This search looked for the pressure that brought the band gap of Si3GeO8 (C2/m) to 4.038 eV, within 0.010 eV, using PBEsol calculations in Quantum ESPRESSO. Only 0, 2, 4 and 6 GPa were available as settings for the runs.

At 0 GPa, the first result was 3.854 eV. The value from the first run, made at the edge of the available settings, was too low. This left settings on one side only. 2 GPa came next and gave 3.945 eV. From the last two runs, a linear estimate placed the target near 4.0 GPa. The closest setting that could be used was 4 GPa, where the value was 4.034 eV. Since this lay within the tolerance, the search was complete.